# Finding the strain along [100] under uniaxial stress that gives CuSbS2 (Pnma) the right volume per atom

Calculations with PET-MAD-S 1.6 in UPET are used to track down the strain along [100] under uniaxial stress at which the volume per atom of CuSbS2 (Pnma) comes to 21.067 Å³, allowing a margin of 0.040 Å³. Because runs can only be performed at -1.5, 0, +1.5 and +3 %, the question comes down to choosing among these settings.

To begin with, a run at 0 % gives 20.939 Å³. It is known that stretching a crystal usually gives it more volume. Since the value found so far is too low, the search shifts accordingly to +1.5 %, where the result is 21.151 Å³. In the end no setting hits the mark. The neighbouring settings 0 % and +1.5 % give results that bracket the target of 21.067 Å³, yet neither falls within the tolerance. The closer of the two is +1.5 %, at 21.151 Å³, and a straight line between the two results would reach the target at roughly +0.9 %.